In this example we search among 13 crystals that contain aluminium. The goal is a Young's modulus of 82.75 GPa, within 6.00 GPa. We run PET-MAD-S 1.6 calculations in UPET, one candidate after another.

Here is a table of the formation energy for all candidates. The values come from earlier calculations.

```
candidate          structure  formation energy (eV/atom)
AlGa5As3P2N               Cm                       -0.43
Ti2AlAg                 P3m1                       -0.05
AlCuRu          half-Heusler                        0.22
AlGa2InBiSbAs2            Pm                       -0.27
AlInBiAs                Pmm2                       -0.21
AlGa2In3N6                Cm                       -0.50
Al4SbAsP2                 Cm                       -0.53
Al2Ga4In2As5N3            Pm                       -0.31
Al3GaBi2SbP               Cm                       -0.18
Al3In3Sb4P2             P3m1                       -0.29
Al3GaSb2As2             Cmm2                       -0.38
AlIn4Sb3N2               R3m                        0.14
Al5GaN6                 P31m                       -1.49
```

Earlier results for crystals that contain aluminium show a trend. Those with a higher formation energy mostly have a lower Young's modulus. We use this to guide our choice. The search starts at Al5GaN6. There the Young's modulus is 305.65 GPa. The result is above what we want. We turn to Al3In3Sb4P2, which has a higher formation energy of -0.29 eV/atom. Its calculation gives 65.98 GPa. A straight line through the last two results puts the target at a formation energy of about -0.37 eV/atom. Of the remaining candidates, Al3GaSb2As2 comes nearest (-0.38 eV/atom), and it gives 83.69 GPa. We are done. Al3GaSb2As2 gives 83.69 GPa, close enough to 82.75 GPa. In total we needed three runs.